To establish the biaxial strain in the plane normal to [111] at which the pressure of TlBr (CsCl type) equaled -0.20 GPa to within 0.04 GPa, a series of PBEsol calculations was run in the unnamed code. Only the settings -2.5, -2.08, -0.83, -0.42, +0.83, +1.25, +1.67 and +2.5 % were available for the calculations.

The starting point was +2.5 %, with a result of -0.64 GPa.

Because stretching a crystal lowers the pressure in it and the last result was too low, the search proceeded to +0.83 %. This run gave -0.22 GPa. The result was accordingly accepted as matching the target of -0.20 GPa, and the search was stopped.